## Finding the pressure that gives Hf3Si3N8 (Imm2) a chosen lattice parameter b

For Hf3Si3N8 (Imm2), we look for the pressure that gives a lattice parameter b of 6.013 Å, accepting a deviation of 0.005 Å. The runs are done with VASP at the LDA level. The runs can only be carried out at the following settings: 0, 4, 8 and 16 GPa.

Run 1 is made at 0 GPa. Result: 6.112 Å. Known from physics: pressure usually shortens the lattice parameters. With the current value too high, the search moves to 8 GPa and obtains 6.062 Å.

From a linear estimate through the two most recent runs, the target should lie at about 15.8 GPa. The next run is at 16 GPa, the nearest available setting, and gives 6.015 Å. Since this value is within the tolerance, we stop here, after three runs.